The aim was a band gap of 2.582 eV for Mg4Te2SeS (P-42m), within 0.007 eV, by adjusting the biaxial strain in the (001) plane. All runs were HSE06@PBE calculations in GPAW 26.7.0. The structures had already been relaxed with PBEsol before any of these calculations. The set-up only allows runs at -1, -0.5, 0, +0.5 and +1 %, so I can't check any intermediate values.

At 0 %, the starting point, the result was 2.543 eV. That is below the target. To see which way the value moves, a second run was needed, and at -0.5 % it gave 2.506 eV.

A straight line through the last two runs reaches the target at about +0.53 %. The nearest available setting is +0.5 %, which gave 2.579 eV. That falls within the tolerance, so no further runs were needed.